## Search for a target transverse speed of sound among crystals of space group P31m that contain nitrogen

The aim is to find, among 8 crystals of space group P31m that contain nitrogen, a crystal whose transverse speed of sound equals 3.7 km/s to within 0.1 km/s. Candidates are evaluated successively by PET-OMAD-S calculations with UPET 0.3.1.

The table below lists the previously known mean atomic mass of each candidate.

| candidate | mean atomic mass (u) |
|---|---|
| Al6AsP2N3 | 28.40 |
| AlB5N6 | 13.76 |
| TaNbCN | 74.97 |
| Al6P5N | 27.56 |
| Y2Sc3Al3InN9 | 35.25 |
| Al5BN6 | 19.15 |
| Al2In3BN6 | 41.11 |
| In6PN5 | 65.83 |

Earlier results for crystals of space group P31m that contain nitrogen show that those with a higher mean atomic mass mostly have a lower transverse speed of sound. This tendency guides the choice of candidates. For the first candidate, AlB5N6, the calculation yields 8.8 km/s. This result is too high, so a crystal with a higher mean atomic mass is chosen next: In6PN5, with a mean atomic mass of 65.83 u. It gives 2.6 km/s. With the result too low, Y2Sc3Al3InN9 is selected for its lower mean atomic mass (35.25 u). Its calculated value is 4.9 km/s. With the result too high, Al2In3BN6 is selected for its higher mean atomic mass (41.11 u). Its calculated value is 3.7 km/s. Accordingly, this is the crystal in question, and the search ends here.